## Picking out one of the crystals that contain vanadium by its formation energy

We search 14 crystals that contain vanadium for a formation energy of -1.08 eV/atom, within 0.08 eV/atom, calculating one candidate at a time with PBEsol in GPAW.

Previous calculations supply the mean nearest-neighbour distance for all candidates, which the table shows.

| candidate | structure | mean nearest-neighbour distance (Å) |
|---|---|---|
| ZrVWC2 | R3m | 2.1237 |
| VAlMo | I4mm | 2.6167 |
| TiVSi2 | P4/mmm | 2.4688 |
| TiV3Rh12 | Im-3m | 2.6547 |
| VCoSi | Pnma | 2.3174 |
| TiTa2VC4 | P2/m | 2.1537 |
| Nb3V2CN4 | Immm | 2.1083 |
| VMo3N4 | P-3m1 | 2.1225 |
| VInTl2F6 | Fm-3m | 2.2393 |
| NbVSn2O8 | Immm | 1.9900 |
| VFeSb | half-Heusler | 2.4799 |
| MgV2O6 | C2/m | 1.7349 |
| VCr3B3C | Amm2 | 1.9348 |
| V2MoO8 | Cmm2 | 1.7243 |

For crystals that contain vanadium, earlier results link a larger mean nearest-neighbour distance to a higher formation energy in most cases. We let this steer the search. We start with V2MoO8, whose formation energy comes out at -2.12 eV/atom. The value is too low. Next comes Nb3V2CN4, whose mean nearest-neighbour distance of 2.1083 Å is larger, and it gives -1.05 eV/atom. That value matches the target, -1.08 eV/atom, and the search ends after two runs.